Among 10 point defects in crystals that contain molybdenum, a crystal with a maximum gap near the Fermi level of 0.54 eV, within 0.01 eV, was sought by calculating the maximum gap near the Fermi level of one candidate after another with optB88-vdW in CP2K 2026.2. Values of the change in volume per atom from earlier calculations are available for all candidates and are given in the table.

```
candidate   crystal structure                                               defect  change in volume (%)
WMoSe3S                  P3m1                           Br-doped, cell of 36 atoms                 -0.17
MoS2                 P6_3/mmc     12.5% Nb, +1% biaxial strain in the (0001) plane                 -1.01
WMo3Se3S5                  Pm                           As-doped, cell of 24 atoms                  0.12
MoTeSe                  P-6m2  12.5% As, −0.75% biaxial strain in the (0001) plane                 -1.31
W3MoTe2Se6               Pmm2                            I-doped, cell of 24 atoms                 -0.31
Mo4Se5S3                   Cm                                                10% P                 -1.36
WMoTeSe3                   Cm                           As-doped, cell of 24 atoms                 -0.59
Mo2SeS3                  P3m1                           Cl-doped, cell of 24 atoms                 -1.03
WMoSe4                  P-6m2                                             6.25% Sb                  1.65
WMoS4                    Pmmn                                               25% Al                  0.82
```

In earlier results for point defects in crystals that contain molybdenum, the change in volume per atom and the maximum gap near the Fermi level mostly rise together, and this relation guided which candidate came next.

A calculation for MoS2 with 12.5% Nb, the first candidate, yields 0.82 eV. Too high a value calls for a smaller change in volume per atom, so Mo4Se5S3 with 10% P, with -1.36 %, follows and gives 0.41 eV. The straight line connecting the two most recent results reaches the target at a change in volume per atom of about -1.25 %, so MoTeSe with 12.5% As, with -1.31 %, is calculated next. It gives 0.45 eV. Since the value falls short of the target, the next candidate is Cl-doped Mo2SeS3, whose change in volume per atom is larger at -1.03 %. Its result is 0.55 eV. Its result meets the target of 0.54 eV within the tolerance, which identifies it as the crystal sought.